### A target volume per atom among crystals of two elements

Using the chgnet package and CHGNet 0.3.0, the volume per atom of 12 crystals of two elements is calculated one candidate at a time until a value of 9.556 Å³ within 0.900 Å³ is found.

Each candidate is listed below with its known mean atomic mass.

\begin{tabular}{lr}
\hline
candidate & mean atomic mass (u) \\
\hline
YFe2 (cubic Laves) & 67 \\
CaPb3 (Cu3Au type) & 165 \\
MnB2 (P6/mmm) & 26 \\
CdSe (wurtzite) & 96 \\
TiGa3 (I4/mmm) & 64 \\
MoO2 (P4\_2/mnm) & 43 \\
TiSi (I-4m2) & 38 \\
NiB (Cmcm) & 35 \\
Nb2O5 (Pmmn) & 38 \\
LiMg (WC type) & 16 \\
GaN (NiAs type) & 42 \\
BaCd (CsCl type) & 125 \\
\hline
\end{tabular}

Among crystals of two elements, a higher mean atomic mass has mostly gone with a larger volume per atom in earlier results. The choice of candidate is guided by this.

For MnB2, the first candidate, a volume per atom of 7.513 Å³ is obtained. With the result too low, NiB is calculated next, as its mean atomic mass of 35 u is higher. The value obtained is 8.042 Å³. The last two results, joined by a straight line, point to a mean atomic mass of about 61 u. The candidate TiGa3, with 64 u, lies closest and gives 15.999 Å³. A straight line through the last two results puts the target at a mean atomic mass of about 41 u. Of the remaining candidates, GaN comes nearest (42 u) and gives 9.922 Å³. This is the crystal that was looked for. The search is concluded after four runs.